This search looks for the strain along [0001] under uniaxial stress at which the uniaxial stress of Co3Ni3Pt (R3m) comes to 3.28 GPa, within 0.60 GPa. Each run uses PET-OMat-S in UPET 0.3.1. Only the values -2, -1, +1 and +2 % can be sampled in the calculations.

The starting point is +2 %. It gives 6.05 GPa.

The last value was too high. It is known that more stretching needs more tensile stress. This points to +1 % as the next setting. The run gave 3.12 GPa.

The value is within the tolerance. No further runs are needed. The search took two runs.